Crystals that contain aluminium: screening by effective electron mass

Among 10 crystals that contain aluminium, the one with an effective electron mass of 0.19 mₑ, within 0.01 mₑ, is sought. Candidates are calculated one after another with RPBE+D3, using GPAW. The structures used here had been relaxed previously with a separate method, PBE. Values of minimum direct gap from earlier calculations are available for all candidates and are given below.

\begin{tabular}{lrr}
\hline
candidate & structure & minimum direct gap (eV) \\
\hline
AlIn5P6 & P3m1 & 0.841 \\
AlGa3S6 & Cm & 1.290 \\
Al5GaN6 & P31m & 3.671 \\
AlGa2N3 & P6\_3mc & 2.450 \\
AlGa3O6 & Cm & 2.595 \\
AlGa2InO6 & R3 & 2.643 \\
AlGa2As3 & P6\_3mc & 0.658 \\
AlGaInP3 & P3m1 & 1.144 \\
AlGa2P3 & P6\_3mc & 1.665 \\
AlGa3Se6 & Cm & 0.813 \\
\hline
\end{tabular}

Earlier results for crystals that contain aluminium show that a larger minimum direct gap mostly goes with a larger effective electron mass. This tendency guided the choice of candidates.

The search begins with AlGa2P3, which gives 0.34 mₑ.

To lower the result, a candidate with a smaller minimum direct gap is selected: AlGa3Se6 (0.813 eV), giving 0.19 mₑ.

As the result lies within the tolerance, the search ended with this crystal.